Task: find the biaxial strain in the (100) plane at which the band gap of AlGaAsP (Pmm2) reaches 1.066 eV within 0.010 eV, using PBEsol calculations in Elk 10.4.9. Runs can be made at 0, +0.75, +1.5 and +2.25 % only.

The first run, at 0 %, gives 1.124 eV. Since the first run, at an end setting, already gave a value that is too high, only one side is left. Next: +0.75 %, giving 1.068 eV. The result is close enough to 1.066 eV, so the search is complete after two runs.